For LaSF (P4/nmm), the task is to find the biaxial strain in the (001) plane at which the lattice thermal conductivity at 300 K comes to 4.0 W/(m K), give or take 0.1 W/(m K). The runs were done with PBEsol in VASP. Since the calculations can only be done at -1.5, 0, +1.5 and +3 %, the question really comes down to which of these settings gets closest.

Starting at 0 %, the value is 4.8 W/(m K).

This is above the target. With only one point it is not clear in which direction to move, so I tried +1.5 % next, which gives 4.0 W/(m K).

The run at +1.5 % gives 4.0 W/(m K), which is within the tolerance. That makes two runs altogether.